For ZrHf3WMoN6 (R3), the biaxial strain in the (0001) plane is varied until the density comes within 0.020 g/cm³ of 11.542 g/cm³. All runs use MACE-MPA-0 in MACE. Runs are available only at -1.2, 0, +1.2 and +2.4 %.

At 0 %, the first result is 11.876 g/cm³. So far the result is too high. Since stretching a crystal usually lowers its density, the search moves to +1.2 %. The value there is 11.713 g/cm³. The last two points, joined by a straight line, meet the target at about +2.5 %. The closest setting on offer is +2.4 %. There the value is 11.553 g/cm³. This lies close enough to the target of 11.542 g/cm³. The search stops after three runs.